This search determines the biaxial strain in the (0001) plane that brings the minimum direct gap of Ga3InSe3S (P3m1) to 0.56 eV, within 0.03 eV. Calculations use vdW-DF-cx and are performed in SIESTA 5.4.2. Runs are available only at the following settings: -1, 0, +1 and +2 %.

The first run is made at +1 % and gives 0.36 eV. Since the value falls short of the target and a single point gives no slope, a run at −1 % follows. Result: 0.77 eV. A straight line through the last two runs reaches the target at about 0.0 %. The nearest available setting is 0 %, which gives 0.56 eV. This value lies within the tolerance around the target of 0.56 eV, so the search stops here.